The question is which of 10 crystals that contain silicon has a minimum optical phonon frequency of 123.0 cm⁻¹, within 7.0 cm⁻¹. We calculate the minimum optical phonon frequency for one candidate at a time, with PBE in GPAW. Earlier calculations already give the bulk modulus for every candidate. These values are collected in the following table.

```
candidate      structure  bulk modulus (GPa)
Si3GeSn2            P3m1                59.8
SrAlCdSi2           P3m1                51.0
Si3SnC4            P-43m               186.8
TaNiSi      half-Heusler               187.4
WSiC2               P3m1               223.2
Si3Ge              P-4m2                81.8
Si3Ge                R3m                81.7
ZnAg2SiSe4           I-4                51.4
SiGe3Sn2              Cm                53.3
VWSi2Ge2            Cmmm               174.7
```

For crystals that contain silicon, earlier results indicate that the minimum optical phonon frequency is mostly higher when the bulk modulus is higher. The next candidate is chosen with this in mind. The first candidate is Si3Ge (R3m). Its minimum optical phonon frequency comes out as 94.7 cm⁻¹. The result is below the target. We therefore choose a candidate with a higher bulk modulus, namely Si3Ge (P-4m2) (81.8 GPa), and obtain 123.0 cm⁻¹. Hence this crystal is the one we set out to find, and the search ends.